The lattice parameter c of ScNbO4 (P-4m2) as a function of pressure

For ScNbO4 (P-4m2), which pressure brings the lattice parameter c to 5.1467 Å, give or take 0.0060 Å? We find out by running rSCAN in VASP. Keep in mind that the runs are limited to 0, 3, 6 and 9 GPa.

Our first calculation is at 0 GPa, and it gives 5.1904 Å. We are too high at the moment. Recall that pressure usually shortens the lattice parameters. Following that, we try 6 GPa next, which gives 5.1099 Å. A linear estimate from the last two points puts the target near 3.3 GPa, so we run at 3 GPa, the closest setting, and get 5.1470 Å. That is within the tolerance, so the search ends here after three runs.

Putting it all together, the runs appear below in the sequence they were carried out.

| pressure (GPa) | c (Å) |
|---|---|
| 0 | 5.1904 |
| 6 | 5.1099 |
| 3 | 5.1470 |